Goal: find, among 9 crystals of space group P-4m2, a crystal whose estimated Vickers hardness is 5.9 GPa within 0.3 GPa. Calculations use PBEsol in VASP, one candidate at a time. Previous calculations give these mean nearest-neighbour distances for the candidates.

```
candidate	mean nearest-neighbour distance (Å)
AlBP2	2.111
InB3P4	2.053
AlIn3As4	2.574
B2SbP	2.065
Ga3InP4	2.384
AlIn3Sb4	2.769
SiGe2Sn	2.481
AlIn3P4	2.482
In2AsP	2.577
```

For crystals of space group P-4m2, past results show a larger mean nearest-neighbour distance usually together with a lower estimated Vickers hardness. Candidates are picked accordingly.

AlIn3P4 is calculated first and gives 5.3 GPa.

The result lies below the target, so the search moves to a smaller mean nearest-neighbour distance. Ga3InP4, at 2.384 Å, gives 7.0 GPa.

The two most recent results, joined by a straight line, point to a mean nearest-neighbour distance of roughly 2.447 Å. SiGe2Sn, with 2.481 Å, is the nearest remaining candidate, and its calculation gave 6.0 GPa.

Close enough to 5.9 GPa. This crystal is the one, found after three runs.